Aim: the strain along [010] under uniaxial stress that brings the density of W2Mo2Te7Se (Pm) to 8.553 g/cm³, within 0.004 g/cm³. Method: rev-vdW-DF2 in VASP. My calculations are restricted to the settings -1.5, -1, -0.5 and 0 %, so I cannot evaluate any value in between.

I begin with a run at -1 % and obtain 8.583 g/cm³. So far the value is too high. It is known that stretching a crystal usually lowers its density. I therefore choose -0.5 % as the next setting and obtain 8.555 g/cm³. This is close enough to 8.553 g/cm³, so no further run is needed.